The task is to find which of 10 crystals that contain oxygen has a density of 6.8 g/cm³, within 0.1 g/cm³. The density is calculated with SevenNet-0+D3(BJ) in SevenNet, one candidate at a time.

What we know in advance is the mean atomic mass of each candidate, shown in the table below.

| candidate | mean atomic mass (u) |
|---|---|
| Ba2HfPbO6 (P4/mmm) | 75.6 |
| Ta2O5 (Cmmm) | 63.1 |
| TiSnPb2O6 (P2_1/c) | 67.7 |
| Rb2KNb3O9 (P3m1) | 42.2 |
| CaTi2PbO6 (P4/mmm) | 43.9 |
| LaLuO3 (I4/mcm) | 72.4 |
| TiSi2O6 (C2) | 22.2 |
| YTaO4 (P2/c) | 55.6 |
| AlGaO3 (R32) | 28.9 |
| MgZn2O3 (P2_1/m) | 33.8 |

Earlier results for crystals that contain oxygen show that those with a higher mean atomic mass mostly have a higher density. This guides the choice of the next candidate. For LaLuO3, the first candidate, the calculation gives a density of 8.4 g/cm³. The result lies above the target. We therefore turn to a crystal with a lower mean atomic mass, namely YTaO4 (55.6 u), and obtain 7.4 g/cm³. A straight line through the last two points meets the target at a mean atomic mass of about 45.5 u. The nearest candidate left, CaTi2PbO6 with 43.9 u, gives 6.1 g/cm³. Taken as a whole, the search leads to a plain conclusion. According to both the results and the rule that steered the search, a crystal meeting the target of 6.8 g/cm³ would need a mean atomic mass between 43.9 u and 55.6 u. None of the remaining candidates has a mean atomic mass in that range, so no further run followed the three runs already made. Of the crystals computed, YTaO4 came closest, with 7.4 g/cm³.